# Which strain along [010] under uniaxial stress gives Si2GeN4 (Pm) the band gap I want

I wanted the strain along [010] under uniaxial stress at which Si2GeN4 (Pm) has a band gap of 4.032 eV, to within 0.020 eV. To find it, I ran MS2 in VASP. The crystal structures were relaxed with LDA before these calculations. I have -2, -1, 0, +1 and +2 % to choose from when setting up runs, and nothing in between.

I started at 0 %, which gives 4.139 eV. Too high so far. With only one point the direction is unclear, so the second run is at +2 %, giving 3.932 eV. A straight line through the last two runs reaches the target at about +1.0 %. The nearest setting available is +1 %, which gives 4.043 eV. The target of 4.032 eV is met within the tolerance, and the search stops.